## Li4NbO4 (I4/m): finding the pressure that gives a chosen change in volume per atom

For Li4NbO4 (I4/m), the aim is a change in volume per atom of -6.4 % within 0.7 %. The pressure is varied, and each setting is calculated with PBEsol in VASP. The available settings for this search are 4, 8, 12 and 16 GPa, so the answer has to be taken from these alone.

A first calculation at 12 GPa gives a value of -11.0 %. The first value is too low. A run at 4 GPa is needed to establish the direction, and it gives -4.4 %. A straight line through the last two runs reaches the target at about 6.4 GPa. The nearest available setting is 8 GPa, which gives -8.0 %. Between 4 GPa and 8 GPa the result passes the target of -6.4 %, but neither of these neighbouring settings lands within the tolerance. The best available result is -8.0 %, from 8 GPa. Linear interpolation places the target at roughly 6.2 GPa.

The runs are gathered below in the order they were performed.

```
pressure (GPa)  change in volume (%)
12                             -11.0
4                               -4.4
8                               -8.0
```